# The electron affinity of LiCl (rock salt) and the thickness of a film with (001) faces needed to reach a given value

For LiCl (rock salt), we look for the thickness of a film with (001) faces that brings the electron affinity to 1.126 eV, allowing a deviation of 0.009 eV, and we do so by running PBEsol calculations in Quantum ESPRESSO 7.5. We should keep in mind that runs are possible only at 5.1, 7.6, 10.1 and 12.7 Å.

The search opens with a run at 5.1 Å, which gives 1.299 eV. A value that is too high at an end of the range tells us which way to go, since settings exist on one side only. The next step is 10.1 Å, and this run gives 1.156 eV. Going on in the same direction, to 12.7 Å, because the last step did not go far enough, we obtain 1.121 eV. The result therefore lies close enough to the target of 1.126 eV, and we stop after three runs.

To summarise the procedure, the table lists every run described so far, in the sequence in which it was performed.

```
thickness (Å),electron affinity (eV)
5.1,1.299
10.1,1.156
12.7,1.121
```